For HfTi3NbN5 (Imm2), the share of Ti replaced by Zr is varied until the Debye temperature comes to 615 K within 5 K. Runs use MACE with MACE-MPA-0. The available settings are 0, 33.3, 66.7 and 100 %. Runs at other settings are not possible.

At 100 %, the first calculation gives 521 K. Result of the first run, at the edge of the range: too low. The search therefore moves to the only side left and runs 66.7 %, obtaining 542 K. The last step moved toward the target without reaching it. At 33.3 %, further on, the result is 578 K.

The last step went the right way but not far enough, so the next run is at 0 %, further on. It gives 617 K. The result lies within the tolerance of the target, and the search stops after four runs. Interpolated setting for exactly 615 K: about 1.7 %.

The following table gives every run in order of execution.

```
share replaced (%)  elastic Debye temperature (K)
100                                           521
66.7                                          542
33.3                                          578
0                                             617
```